A surface energy of 0.808 J/m², within 0.080 J/m², is wanted from one of 11 films with (10-10) faces. Calculations with PBE in GPAW 26.7.0 test the candidates one after another.

From earlier calculations, the candidates have these mean nearest-neighbour distances:

| candidate | crystal structure | film | mean nearest-neighbour distance (Å) |
|---|---|---|---|
| TiMoC2(10-10) | R-3m | 3.5 Å | 2.043 |
| MnFeTe2(10-10) | P-3m1 | 10.8 Å | 2.602 |
| PbS(10-10) | P6_3mc | 10.7 Å | 2.780 |
| BaLiBi(10-10) | P-62m | 21.8 Å | 3.270 |
| ZnS(10-10) | P6_3mc | 10.0 Å | 2.282 |
| AlIn5N6(10-10) | P31m | 15.8 Å | 2.048 |
| Si5SnC6(10-10) | P31m | 14.3 Å | 1.882 |
| ZnO(10-10) | wurtzite | 8.5 Å | 1.925 |
| LiI(10-10) | wurtzite | 7.9 Å | 2.691 |
| NaNbS2(10-10) | P6_3/mmc | 11.8 Å | 2.550 |
| CuPt(10-10) | R-3m | 4.7 Å | 2.562 |

For films with (10-10) faces, earlier results show that a larger mean nearest-neighbour distance mostly goes with a lower surface energy. This guides the choice.

We start with LiI(10-10), which gives 0.107 J/m². Since the value is too low, the next candidate has a smaller mean nearest-neighbour distance. That is ZnS(10-10), with 2.282 Å. Its result is 0.508 J/m². Assuming a straight line through the last two results, the target lies at a mean nearest-neighbour distance of about 1.976 Å. We pick ZnO(10-10), whose mean nearest-neighbour distance of 1.925 Å is closest, and get 0.848 J/m². This crystal fits. No further candidate is needed.